## The thickness of a film with (010) faces at which NaLiSb2Se4 (Cm) reaches a chosen mean nearest-neighbour distance

Using PBEsol in VASP 6.6.1, we calculate the mean nearest-neighbour distance of NaLiSb2Se4 (Cm) at several values of the thickness of a film with (010) faces until it reaches 2.602 Å, within 0.001 Å. Calculations are available only at 5.7, 8.6, 11.5 and 14.3 Å, so the answer has to be chosen from among these settings.

The first run, at 14.3 Å, gives 2.627 Å. We started at one end of the available settings, and the value there is too high. Only the settings on the opposite side can help, so the next run uses 11.5 Å and yields 2.619 Å.

The last step went the right way but not far enough, so the next run is at 8.6 Å, further on. It gives 2.609 Å. This moved towards the target but fell short, so we go further, to 5.7 Å, and obtain 2.602 Å. This is within the tolerance, so the search ends here after four runs.